**Finding the biaxial strain in the (0001) plane at which InCuO2 (P6_3/mmc) reaches a set volume per atom**

This search looks for the biaxial strain in the (0001) plane at which the volume per atom of InCuO2 (P6_3/mmc) equals 14.688 Å³ within 0.040 Å³. Each run is a PBE calculation in the unnamed code. The available settings are 0, +1.2, +2.4 and +3.6 %. I cannot run the calculation at any other value.

My first run is at 0 % and gives 14.229 Å³. The value so far is too low. Since stretching a crystal usually gives it more volume, I moved to +2.4 %, which gave 14.702 Å³. That is within the tolerance, so the search stops here.